A crystal with a chosen maximum zone-centre phonon frequency without LO shift among crystals of three elements

Which of 11 crystals of three elements has a maximum zone-centre phonon frequency without LO shift of 183.6 cm⁻¹, within 10.0 cm⁻¹? Each candidate is calculated in turn. The calculations use PET-MAD-S 1.6 in UPET. Earlier calculations give the bulk modulus of each candidate. The table lists them.

| candidate | structure | bulk modulus (GPa) |
|---|---|---|
| Ti2WGe6 | C222 | 128 |
| ScAlP2 | P-4m2 | 75 |
| ZnCuSn | Fmmm | 66 |
| MgHgS2 | P4/mmm | 75 |
| Nb3Al2W3 | Pmm2 | 174 |
| Cs2IF | P4/mbm | 12 |
| Al2CuAg | Imm2 | 98 |
| GaInBi2 | P3m1 | 37 |
| ZrTiSi2 | P2_1/m | 134 |
| Zr4AlN3 | P6_3/mmc | 163 |
| HfMoN2 | P-3m1 | 265 |

Earlier results for crystals of three elements show a trend. Those with a higher bulk modulus mostly have a higher maximum zone-centre phonon frequency without LO shift. This guides the choice. The rule applies only to crystals of three elements. Al2CuAg is calculated first. Its maximum zone-centre phonon frequency without LO shift is 315.7 cm⁻¹. The result is too high. Next comes Cs2IF, with a lower bulk modulus of 12 GPa. Its value is 188.7 cm⁻¹. That is the crystal looked for. No further candidates are needed.